## Tuning the mean nearest-neighbour distance of La2Fe3Ru3Si4 (P2/m) through the strain along [010] under uniaxial stress

To find the strain along [010] under uniaxial stress that gives La2Fe3Ru3Si4 (P2/m) a mean nearest-neighbour distance of 2.516 Å (within 0.001 Å), I ran MACE with MACE-MPA-0 at several settings. We can only run it at -1.5, -1, -0.5 and 0 %.

I began with a run at 0 %. It came out at 2.522 Å. The value is too high. From physics, stretching a crystal usually moves its atoms apart. So the next run uses −0.5 %. The result is 2.519 Å. A straight line through the two latest results hits the target near −1.00 %. The nearest setting is −1 %, and there the result was 2.516 Å. This lies within the tolerance of the target. The search took three runs.